Goal: among 13 crystals that contain sulfur, find one with an effective electron mass of 0.13 mₑ (tolerance 0.02 mₑ). Each candidate is calculated separately in VASP at the r2SCAN+D3(BJ) level. All calculations start from structures relaxed with PBEsol.

Listed here: band gap for every candidate, taken from earlier calculations.

```
candidate,structure,band gap (eV)
MgZn2SeS2,I-4m2,2.623
Ge2SeS3,C2,2.381
ZnCd5Se4S2,P3m1,1.177
GeSeS,I2_12_12_1,2.001
Ge2Se3S,C2,1.829
Cd5HgSe4S2,P3m1,0.591
Al2CS,P3m1,2.026
Mg6ZnS7,R-3m,2.452
MgCd5Se4S2,P3m1,1.353
MgCd2SeS2,I-4m2,1.932
Cd5SnSe4S2,P3m1,1.004
Mg3Te2S,P-3m1,0.954
MgZnCd2S4,P3m1,2.158
```

Earlier results for crystals that contain sulfur show that those with a larger band gap mostly have a larger effective electron mass. This guides the choice.

For MgZnCd2S4, taken first, the effective electron mass is 0.20 mₑ. Since the value is too high, a crystal with a smaller band gap is chosen next. This is MgCd2SeS2, with 1.932 eV, and it gives 0.18 mₑ. A straight line through the last two results puts the target at a band gap of about 1.367 eV. Nearest among those left is MgCd5Se4S2 (1.353 eV), which gives 0.14 mₑ. This crystal fits the target, and the search ends after three runs.